### Setting the biaxial strain in the (0001) plane to reach a wanted density for Al2Cu (P-3m1)

The task: find the biaxial strain in the (0001) plane at which Al2Cu (P-3m1) has a density of 4.563 g/cm³, give or take 0.010 g/cm³. Each trial is a WC calculation run in GPAW. For this exercise, a calculation can be done at -2, -1, 0, +1 and +2 %, but not in between or beyond these values.

At +1 %, the first calculation gives 4.440 g/cm³.
So far the result is too low. Here it helps that stretching a crystal usually lowers its density. Following that, we move to -1 %, which gives 4.569 g/cm³.
This is within the tolerance, so the search ends here.
If we interpolate between the runs, the value 4.563 g/cm³ itself lies at about -0.91 %.